In this part we want to find the pressure at which the mean nearest-neighbour distance of TaSn2Se3S3 (P3m1) reaches 2.5938 Å, within 0.0005 Å. To answer this we ran calculations with PBE+D3(BJ) in GPAW. The calculations could be done at 0, 0.5, 1 and 1.5 GPa only.

The run at 0 GPa comes out at 2.6004 Å.
Since pressure usually brings the atoms closer together and our value was too high, it made sense to try 0.5 GPa next. That run gave 2.5972 Å.
A straight line through the last two runs reaches the target at about 1.03 GPa. The nearest setting we can use is 1 GPa, and it gives 2.5941 Å.
The result at 1 GPa, 2.5941 Å, is within the tolerance, so 1 GPa is our answer. The search took three runs.